The question is at which thickness of a hydrogen-capped film with (001) faces the minimum direct gap of Ge (diamond) reaches 1.381 eV, within 0.020 eV. I answered it with LDA calculations in CP2K 2026.2. The available settings for runs are 5.7, 7.1, 8.5 and 10 Å, and no others.

I started at 7.1 Å, which gives 1.685 eV. Since the result is too high and a single run shows no direction, I ran 5.7 Å next. It gives 2.099 eV. That moved away from the target. Going to the other side, at 8.5 Å, gives 1.381 eV. That is close enough to 1.381 eV, so no further runs are needed.